This problem asks for the strain along [100] under uniaxial stress that brings the transverse strain of SiGeO4 (P2_1) to 0.03 %, within 0.01 %. Each run is a PBEsol calculation in VASP 6.6.1. Runs are possible at -3, -1.5, +1.5 and +3 %, and at no intermediate or other setting.

The first run, at +3 %, gives -0.08 %. It is known that a crystal that is stretched in one direction usually shrinks across it. As the value so far is too low, the next setting lies on the side this indicates, and the run at +1.5 % gives -0.04 %. A straight line through the last two runs reaches the target at about -1.1 %. The nearest available setting is -1.5 %, which gives 0.03 %. The target is thus met within the tolerance, and the search concludes after three runs.

A complete list of the runs, given in the order in which they were performed, is provided in the table below.

| strain (%) | transverse strain (%) |
|---|---|
| 3 | -0.08 |
| 1.5 | -0.04 |
| -1.5 | 0.03 |